Finding the pressure that gives CdO (rock salt) a wanted density

At which pressure does the density of CdO (rock salt) reach 8.410 g/cm³, within 0.040 g/cm³? We answer this with PBEsol calculations in VASP. The choice is limited to 0, 4, 8 and 16 GPa, the only settings at which runs can be made.

We start at 0 GPa and get 8.178 g/cm³. Because pressure raises the density, a value that is too low points to 4 GPa. That run gives 8.391 g/cm³. This meets the target within the tolerance, and the search ends.